Which of 11 crystals that contain rubidium has a mean nearest-neighbour distance of 3.5064 Å, within 0.0500 Å? We calculate the mean nearest-neighbour distance one candidate at a time with r2SCAN in the unnamed plane-wave code.

We already know the mean atomic mass of all candidates, as the following table shows.

```
candidate                  mean atomic mass (u)
RbLiTa2O6 (R32)                              55
RbFeBr4 (P4/mmm)                             77
CsRbK2Nb4O12 (I4/mmm)                        43
Rb3W2Cl9 (P6_3/mmc)                          67
RbI (rock salt)                             106
CsRb3Pt2Cl12 (P-4m2)                         67
CsRbZrCl6 (F-43m)                            58
RbGaSbH (P3m1)                               69
RbCdF3 (cubic perovskite)                    51
Rb2Se (antifluorite)                         83
RbBiO2 (R-3m)                                82
```

For crystals that contain rubidium, earlier results show that the mean nearest-neighbour distance mostly rises with the mean atomic mass, with a higher mean atomic mass giving a larger mean nearest-neighbour distance. This steers the search.

1. For RbFeBr4, the first candidate, we get 2.7502 Å.
2. The result is too low, so we move to a crystal with a higher mean atomic mass: RbI, with 106 u. It gives 3.7001 Å.
3. We are above the target and move to a lower mean atomic mass: Rb2Se, at 83 u, yields 3.4852 Å.

This crystal is the one the search looks for, so it ends here.